We search 14 crystals that contain vanadium for one with a density of 4.0 g/cm³, within 0.3 g/cm³, and calculate each candidate in turn with PBEsol in VASP. We start from the mean atomic mass, already known for all candidates:

```
candidate	mean atomic mass (u)
VCoSi4 (R-3m)	37.04
VInSe4 (P2_1/c)	80.27
ZrVB2 (P4/mmm)	40.95
K2TaVO6 (P4/mmm)	40.61
Zr2Ti2VN5 (R-3m)	39.92
Ta3VC2 (P3m1)	102.97
KVS2 (R3m)	38.54
V2WC3 (P-62c)	53.63
VWSi2Ge2 (P4mm)	72.70
V2ZnAl (P4/mmm)	48.56
VAs (NiAs type)	62.93
Ca3VO4 (Pm-3m)	29.40
HfVCN (R3m)	63.86
TaV2N3 (Cm)	54.14
```

The choice of candidates follows earlier results for crystals that contain vanadium, in which those with a higher mean atomic mass mostly show a higher density.

We begin with ZrVB2 and obtain a density of 5.7 g/cm³. This is too high, so we move to a crystal with a lower mean atomic mass: Ca3VO4, with 29.40 u. It gives 3.9 g/cm³. This crystal meets the target of 4.0 g/cm³, so the search ends after two runs.